# Determination of the biaxial strain in its plane at which VReS4 (single layer) attains a specified electron affinity

At which biaxial strain in its plane does the electron affinity of VReS4 (single layer) come to 4.04 eV, to within 0.03 eV? This is answered here by BLYP calculations using Quantum ESPRESSO 7.5. Structural relaxation was carried out in advance with r2SCAN. Only the settings -2, -1, 0, +1 and +2 % can be used for runs.

Starting at +2 %, the calculation yields 4.57 eV.

At the outermost setting used in the first run, the value came out too high, which leaves only the settings on one side. Of these, 0 % is taken next and gives 4.30 eV.

From a straight line through the two latest points, the target is expected at about −1.9 %. A run at −2 %, the nearest possible setting, gives 4.02 eV.

The result agrees with the target, 4.04 eV, to within the tolerance. The search is therefore stopped.